Using PBE in SIESTA, we calculate the net spin moment per atom of 11 crystals that contain carbon one by one until a value of 0.527 μB, within 0.020 μB, is found. The crystal structures had been relaxed with PBEsol before these calculations.

The following table lists the density of states near the Fermi level of the candidates, taken from earlier calculations.

```
candidate    structure  DOS within 0.2 eV of the Fermi level (states/eV per atom)
Ti4Cr2CN         P-3m1                                                       0.60
Mn3In2Ru3C2       Pmmm                                                       0.63
ZrMnC            I-4m2                                                       0.82
Mn3In2Ru3C2       P4mm                                                       0.57
Zr2VCN2           I4mm                                                       0.59
Fe2Co2BC            Pm                                                       0.82
Mn3In2Re3C2      P-4m2                                                       0.74
Hf4CrCN4           R3m                                                       0.25
NbMnC            I-4m2                                                       0.63
Ti4Fe2CN         P-3m1                                                       0.59
Mn3In2Ru3C2      P-4m2                                                       0.69
```

Earlier results for crystals that contain carbon link a higher density of states near the Fermi level to a larger net spin moment per atom in most cases, and the candidates are chosen accordingly.

The first candidate is Mn3In2Ru3C2 (Pmmm), with a calculated net spin moment per atom of 0.775 μB.

To lower the result, we select Zr2VCN2, with a lower density of states near the Fermi level of 0.59 states/eV per atom. Its value is 0.200 μB.

Drawing a straight line through the last two points gives a density of states near the Fermi level of about 0.61 states/eV per atom for the target. Ti4Cr2CN, with 0.60 states/eV per atom, is the nearest of those left and gives 0.514 μB.

It is the crystal that was looked for, and the search ends here.